This search looks for the share of N replaced by C that gives TiNbN2 (P4/mmm) a lattice parameter a of 3.085 Å, within 0.003 Å. Each run is a calculation with PBEsol in VASP. Runs were possible at a fixed set of values, namely 0, 25, 50, 75 and 100 %.

The search begins at 25 %, which gives 3.054 Å. This falls short of the target. With only one run, the right direction is unknown. A second run at 0 % gives 3.045 Å. That step moved away from the target. The next run goes to the other side, at 75 %. The result is 3.085 Å. At 75 %, the result is 3.085 Å. That meets the target of 3.085 Å. The search took three runs.